A target density among crystals that contain nickel

The question here is which of 14 crystals that contain nickel has a density of 6.048 g/cm³, within 0.200 g/cm³. The density is calculated with SevenNet-0 in SevenNet, one candidate at a time.

The following table lists the known mean atomic mass of each candidate.

| candidate | mean atomic mass (u) |
|---|---|
| Fe2Ni4CuPt (P2/m) | 75.64 |
| MnAl3Ni4 (Im-3m) | 46.33 |
| La2NiSnO6 (P4/mmm) | 55.12 |
| NiPdSi (P3m1) | 64.40 |
| CoNiRuGe6 (P3m1) | 72.72 |
| NiRuSi4 (P4/mmm) | 45.35 |
| Ni2SiGe (P2_1) | 54.53 |
| FeNi6Pt (Cmmm) | 75.39 |
| Ti3TaAl6Ni2 (P2/m) | 50.32 |
| YNi2B2C (I4/mmm) | 39.99 |
| NiPtW (Imm2) | 145.87 |
| NiBi2 (C2/m) | 158.88 |
| In4Ni6AuPd (Pmm2) | 92.90 |
| Ni3Cu (R-3m) | 59.91 |

Among crystals that contain nickel, a higher mean atomic mass has mostly gone with a higher density in earlier results. We use this to pick the next candidate.

Starting with FeNi6Pt, we obtain 10.871 g/cm³. The value is too high, which points to a lower mean atomic mass. The next choice, YNi2B2C at 39.99 u, yields 6.102 g/cm³. This crystal is the one the search was for. It took two runs to find it.